### Finding the biaxial strain in the (010) plane at which Si7Ge (C2/m) reaches a chosen density

Calculations with PBEsol in GPAW 26.7.0 are used to find out which biaxial strain in the (010) plane brings the density of Si7Ge (C2/m) to 2.76 g/cm³, to within 0.01 g/cm³. No settings other than -1.5, -0.75, 0, +0.75 and +1.5 % can be used in the calculations.

The first run, at −1.5 %, gives 2.79 g/cm³.

At this stage the value is too high. Since stretching a crystal usually lowers its density, the search moved to −0.75 %, and the calculation there gave 2.76 g/cm³. The result is within the tolerance, so the search is complete after two runs.